We sought the share of Hf replaced by Ti at which the mean nearest-neighbour distance of Hf (fcc) reached 3.06 Å to within 0.01 Å, using PBEsol calculations in VASP 6.6.1. Only the settings 0, 25, 50, 75 and 100 % were accessible to the calculations.

A first run at 75 % gave 2.93 Å. Too low, with no direction known from one run: the next run was at 50 % and gave 2.98 Å.

A straight line through the last two runs reached the target at about 10 %. The nearest available setting was 0 %, which gave 3.12 Å. Following a straight line through the previous two runs to about 21 %, we ran at the nearest setting, 25 %, and obtained 3.06 Å. This met the target of 3.06 Å within the tolerance after four runs in total.